Using PBE+D3(BJ) in VASP 6.6.1, we look for the strain along [001] under uniaxial stress that brings the mean nearest-neighbour distance of W3MoTe2Se6 (Pmm2) to 2.5610 Å, within 0.0008 Å. What we have to work with is a fixed set of settings, namely -2, -1, 0, +1 and +2 %.

Beginning at +2 %, the result is 2.5696 Å. What we have so far is too high. Physics helps here: stretching a crystal usually moves its atoms apart. Following that, the next setting is 0 %, and it gives 2.5654 Å. A straight line through the last two runs reaches the target at about -2.1 %. The nearest setting we can use is -2 %, and it gives 2.5545 Å. From the last two runs, a straight line suggests about -0.8 %. So -1 % is next, being the nearest we have, and it comes out at 2.5606 Å. That is within the tolerance of the target, so the search stops here.

If you want the whole sequence at a glance, every run so far is in the table below, in the order it was made.

| strain (%) | mean nearest-neighbour distance (Å) |
|---|---|
| 2 | 2.5696 |
| 0 | 2.5654 |
| -2 | 2.5545 |
| -1 | 2.5606 |